Screening crystals that contain calcium for a chosen value of the volume per atom

Which of 12 crystals that contain calcium has a volume per atom of 40.40 Å³, to within 0.70 Å³? We calculate the volume per atom with MACE-MPA-0 in MACE 0.3.16, one candidate at a time. The mean atomic mass is already known for every candidate and is listed below.

```
candidate     structure  mean atomic mass (u)
CaNiBN           P4/nmm                    31
CaPd2P2          I4/mmm                    63
Ca2ZrHfO6          P4mm                    45
CaTiSO2          P4/mmm                    30
CaZn6CdS8         P-42m                    50
SrCaO2             Pnma                    40
CsRbCa2Y2Te6       Amm2                   103
Ca3ZrTi2O9       P4/mmm                    30
SrCa2Ni3O6         Cmmm                    37
BaSrCa2Sb2O        Imm2                    81
CaOsSeO2         P4/mmm                    68
CaGa2CdPd        P4/nmm                    80
```

In earlier results for crystals that contain calcium, candidates with a higher mean atomic mass have mostly had a larger volume per atom, which points the search in a useful direction.

Our first choice is SrCa2Ni3O6. Its volume per atom is 12.64 Å³. Since this falls short, we choose a candidate with a higher mean atomic mass, namely CsRbCa2Y2Te6 (103 u). Its result is 40.71 Å³. That matches 40.40 Å³ within the tolerance, so this crystal is the one sought, found after two runs.